# Screening crystals of four elements by minimum direct gap

Goal: among 12 crystals of four elements, one with a minimum direct gap of 1.546 eV, within 0.100 eV. The minimum direct gap is calculated per candidate with PBEsol in SIESTA 5.4.2. Known values of the volume per atom from earlier calculations are given for all candidates in the table below.

| candidate | structure | volume per atom (Å³) |
|---|---|---|
| AlInHgTe4 | I-4 | 32.308 |
| Cs2CuAsCl6 | Fm-3m | 25.683 |
| PtSn3Se2S6 | C2 | 23.721 |
| ZnAl4CdSe8 | C2 | 24.689 |
| Mg2HgSe2S | Cmc2_1 | 26.177 |
| BaZr2PbO6 | P4/mmm | 14.472 |
| Al3CuAs2Te2 | P-4m2 | 25.311 |
| ZnHg2PbTe4 | Pmm2 | 36.260 |
| HfSnPb2O6 | P4/mmm | 13.900 |
| Pb2SeSO6 | Pm | 14.933 |
| ZrHfSi2O8 | I-4m2 | 10.808 |
| Rb2TiBr2Cl4 | Imm2 | 27.197 |

Earlier results for crystals of four elements suggest a rule. Those with a larger volume per atom mostly show a smaller minimum direct gap, and this steers the choice.

First we calculate ZnAl4CdSe8: the minimum direct gap is 2.153 eV. We need a lower value and therefore a larger volume per atom. The next candidate, Rb2TiBr2Cl4 (27.197 Å³), yields 1.409 eV. A straight line through the last two results puts the target at a volume per atom of about 26.735 Å³. Of those left, Mg2HgSe2S comes nearest (26.177 Å³), and it gives 1.610 eV. This is the crystal the search was looking for.